Band gap screening of crystals of four elements

Among 8 crystals of four elements, we look for one whose band gap equals 1.65 eV within 0.03 eV. GPAW 26.7.0 calculates the band gap at the HSE06@PBE level for one candidate at a time. The structures are relaxed with PBE first and then used as they are. Each candidate's mean atomic mass is already known and appears below.

| candidate | mean atomic mass (u) |
|---|---|
| Cs4LiAgBi2 (Amm2) | 133.05 |
| Rb2SnPbBr6 (P4/mmm) | 97.63 |
| KLiPdBr4 (Pmmm) | 67.44 |
| AlGaIn3P5 (Cm) | 59.60 |
| MgZn3Cd2O6 (P3m1) | 45.10 |
| GaInBN3 (P3m1) | 39.56 |
| Ca2WMoO8 (I-4) | 40.66 |
| AlGaBAs3 (C222_1) | 55.38 |

Earlier results show a trend within crystals of four elements. A higher mean atomic mass mostly comes with a smaller band gap, which points to the next candidate.

The first candidate is KLiPdBr4, with a band gap of 2.24 eV. That is too high, so the next candidate has a higher mean atomic mass: Rb2SnPbBr6, at 97.63 u. It gives 1.64 eV. This crystal meets the target of 1.65 eV, so the search ends after two runs.